At which pressure does the volume per atom of Sn2Pb2Se3S (I4/mmm) reach 27.52 Å³, within 0.05 Å³? Calculations with r2SCAN in the unnamed plane-wave code answer this. Each run must use one of the following settings: 0, 0.5, 1, 1.5 and 2 GPa.

At 0 GPa, the first calculation gives 27.75 Å³. It is known that pressure lowers the volume per atom. As the value so far is too high, 1 GPa is chosen next and yields 27.25 Å³. Drawing a straight line through the last two runs puts the target at about 0.46 GPa. The run at 0.5 GPa, nearest to it, gives 27.49 Å³. The result lies within the tolerance of the target, and the search stops after three runs.

The complete list of runs, in chronological order, is as follows.

```
pressure (GPa)  volume per atom (Å³)
0                              27.75
1                              27.25
0.5                            27.49
```